Minimum direct gap among crystals of space group I4/mmm that contain oxygen

We look among 11 crystals of space group I4/mmm that contain oxygen for one with a minimum direct gap of 2.158 eV, within 0.080 eV. Each candidate is calculated separately with r2SCAN in GPAW 26.7.0. The volume per atom of every candidate is already known from previous calculations. The values are collected here:

```
candidate  volume per atom (Å³)
Sr2ZrO4                  15.435
Na2HgO2                  15.406
CaO2                     12.043
Ba3PtO4                  18.450
Sb2SeO2                  16.904
MgZn2O3                   9.604
SrO2                     13.986
RbAgO                    24.404
BaO2                     16.829
Bi2SeO2                  18.615
Sc2TeO2                  16.226
```

Earlier results for crystals of space group I4/mmm that contain oxygen show that those with a larger volume per atom mostly have a smaller minimum direct gap. We use this to decide which candidate to try next.

1. Our first candidate, SrO2, gives 3.527 eV.
2. That is too high, so the next candidate has a larger volume per atom: Bi2SeO2, with 18.615 Å³. It gives 1.781 eV.
3. Fitting a straight line to the last two results points to a volume per atom of about 17.615 Å³. The nearest candidate left is Sb2SeO2 with 16.904 Å³, and we find 1.239 eV.
4. The value for Sb2SeO2 departs from the target, contrary to the guide. The volume per atom is evidently not the only thing that matters, so we keep searching. As the value falls short of the target, the next candidate is chosen with a smaller volume per atom. This is Na2HgO2 (15.406 Å³), which yields 2.157 eV.

That makes it the crystal we set out to find.